The search covers 10 crystals that contain aluminium, looking for a minimum direct gap of 1.0 eV with a tolerance of 0.1 eV. Each candidate is calculated separately with LDA in Quantum ESPRESSO. Structural relaxation preceded these calculations and used r2SCAN. For all candidates, the mean atomic mass is available beforehand:

| candidate | mean atomic mass (u) |
|---|---|
| AlGaAg2Se4 (I-4) | 79 |
| YScAlN3 (Imm2) | 34 |
| Al5GaSb6 (P-4m2) | 78 |
| ScAlO3 (R3m) | 24 |
| Al5InN6 (P3m1) | 28 |
| Y2Al3N5 (Immm) | 33 |
| ScAl2B5N8 (Cm) | 17 |
| Al2GaSb3 (I-4m2) | 81 |
| ZnAlSbTe (R3m) | 85 |
| SrHfAl2O6 (R32) | 42 |

Earlier results for crystals that contain aluminium show that those with a higher mean atomic mass mostly have a smaller minimum direct gap, and this guides the choice of candidates. First, ScAlO3 is calculated, giving a minimum direct gap of 4.3 eV. This is too high, so a crystal with a higher mean atomic mass is next: ZnAlSbTe, with 85 u. It gives 1.0 eV. This crystal meets the target of 1.0 eV, so the search ends after two runs.